# Finding among sheets that contain tin a crystal with a given minimum direct gap

The target is a minimum direct gap of 0.93 eV, within 0.04 eV, and the candidates are 9 sheets that contain tin. Calculations with PBE+D3(BJ) in SIESTA are run for one candidate after another.

Earlier calculations provide the mean nearest-neighbour distance for every candidate, as shown in the following table.

```
candidate          form  mean nearest-neighbour distance (Å)
SnSe2          3 layers                                 2.76
MgSnBr6    single layer                                 2.67
CdSnBr6    single layer                                 2.69
HgSnBr6    single layer                                 2.69
BaSn2PbF8  single layer                                 2.26
SnS2           2 layers                                 2.61
Sn3Se5S    single layer                                 2.70
ZnSnBr6    single layer                                 2.64
SnO2           2 layers                                 2.14
```

Among sheets that contain tin, a larger mean nearest-neighbour distance has mostly gone with a smaller minimum direct gap in earlier results. This trend guides the choice of candidates.

1. For the first candidate, SnO2, the calculation gives 2.12 eV.
2. The result is above the target. The search therefore moves to a crystal with a larger mean nearest-neighbour distance, BaSn2PbF8 (2.26 Å), which gives 4.55 eV.
3. Contrary to the rule of thumb, BaSn2PbF8 lies further from the target than the previous candidate. This shows that the mean nearest-neighbour distance is not the only factor, and the search goes on. To bring the value down, the next candidate should have a larger mean nearest-neighbour distance. The choice is SnSe2, at 2.76 Å, which gives 0.94 eV.

That meets the target of 0.93 eV within the tolerance, and the search stops after three runs.